I looked for a crystal among 13 crystals of space group C2 with a minimum direct gap of 6.13 eV, give or take 0.20 eV. Each candidate was calculated in turn with HSE06@PBE in GPAW 26.7.0. The crystal structures were relaxed with PBE before these calculations. I had the mean atomic mass for every candidate beforehand. Here it is:

| candidate | mean atomic mass (u) |
|---|---|
| K6TaNbS16 | 42.56 |
| SiO2 | 20.03 |
| PdPtF8 | 45.35 |
| ZnAl2P2I2 | 62.16 |
| MgSi2SnO7 | 28.29 |
| Si3Ge2O10 | 25.97 |
| K6TaNbO16 | 31.85 |
| CdHg5S6 | 108.98 |
| Na2HfWO6 | 50.43 |
| Li2TaNbO6 | 38.37 |
| Zr2HfO6 | 50.77 |
| K6TaNbSe16 | 73.83 |
| ZnHg2S3 | 93.79 |

In earlier results for crystals of space group C2, the minimum direct gap is mostly smaller when the mean atomic mass is higher. This trend guides the choice.

For K6TaNbSe16, the first one I calculated, the minimum direct gap is 1.82 eV. That is too low, so next is a crystal with a lower mean atomic mass: SiO2, with 20.03 u. It gives 7.47 eV. Linear estimate: mean atomic mass of about 32.79 u. Nearest candidate left: K6TaNbO16 (31.85 u), result 5.33 eV. By a straight line through the two latest results, the target lies near a mean atomic mass of 27.43 u. So next is MgSi2SnO7, at 28.29 u: 5.13 eV. The result for MgSi2SnO7 moved away from the target, against the rule of thumb, so mean atomic mass is not all that counts. I continued the search. To bring the value up I chose Si3Ge2O10, with a lower mean atomic mass (25.97 u). It gives 6.33 eV. That matches the target of 6.13 eV within the tolerance, so this crystal is the one, found after five runs.